Target minimum optical phonon frequency 93.90 cm⁻¹, tolerance 4.00 cm⁻¹, among 11 crystals of space group R3. Calculations one candidate at a time, r2SCAN in the unnamed plane-wave code.

Known volume per atom per candidate, taken from previous calculations:

\begin{tabular}{lr}
\hline
candidate & volume per atom (Å³) \\
\hline
HfZn2SnO6 & 11.407 \\
Mg2GeSnS6 & 20.051 \\
LiTa2AgO6 & 11.546 \\
HfTiZn2O6 & 10.854 \\
TiZn2PbO6 & 11.218 \\
SiBPN4 & 11.717 \\
Mg2TiGeSe6 & 22.583 \\
AlIn3O6 & 11.524 \\
Ir4SiGe3 & 14.217 \\
Mg2GeSnO6 & 10.282 \\
Mg2GeSnSe6 & 23.571 \\
\hline
\end{tabular}

Among crystals of space group R3, those with a larger volume per atom have mostly had a lower minimum optical phonon frequency in earlier results. The choice follows this trend.

First candidate: SiBPN4, with a minimum optical phonon frequency of 199.22 cm⁻¹. A larger volume per atom should lower the result. Candidate Mg2GeSnSe6 (23.571 Å³) gives 69.46 cm⁻¹. Linear estimate from the last two results: volume per atom about 21.338 Å³. Closest remaining candidate Mg2TiGeSe6 (22.583 Å³) gives 63.20 cm⁻¹. Contrary to the expected trend, Mg2TiGeSe6 ends up further from the target. The volume per atom does not account for everything. A smaller volume per atom should raise the result. Candidate Mg2GeSnS6 (20.051 Å³) gives 93.23 cm⁻¹. This crystal is the one sought. Search complete.